Which of 11 crystals of four elements has a minimum direct gap of 2.2 eV, within 0.1 eV? We calculate the minimum direct gap for one candidate at a time with PBE+rVV10L in VASP. The structures were relaxed beforehand with PBEsol.

The table gives the known mean atomic mass of each candidate.

| candidate | structure | mean atomic mass (u) |
|---|---|---|
| Cd5HgSe3S3 | P3m1 | 91.3 |
| ZnCd5Se3S3 | P3m1 | 80.0 |
| Ca2ScNbO6 | Pmm2 | 31.4 |
| BaCaTi2O6 | Fm-3m | 36.9 |
| Cd2WGeO6 | R3 | 57.7 |
| Mg4TeSe2S | Pm | 51.9 |
| ZnAg2SnS4 | I-42m | 66.0 |
| Sr3NbGaO7 | I4mm | 44.8 |
| MgInS2I | P2/m | 66.0 |
| ZrAl2PbO6 | Imm2 | 44.8 |
| Cs2KLiCl4 | P4mm | 56.7 |

A guide for crystals of four elements: when the mean atomic mass is higher, the minimum direct gap is mostly smaller. Earlier results show this.

Cs2KLiCl4 is tried first. Its minimum direct gap is 4.0 eV. The result exceeds the target, so a higher mean atomic mass is needed. ZnCd5Se3S3 has 80.0 u and gives 0.6 eV. Since the value is too low, the next candidate has a lower mean atomic mass. That is Cd2WGeO6, with 57.7 u. Its result is 1.6 eV. The search stopped after three runs without a match. The guiding rule and the results place the wanted mean atomic mass between 56.7 u and 57.7 u. No untried crystal lies in this interval. The closest value, 1.6 eV, belonged to Cd2WGeO6.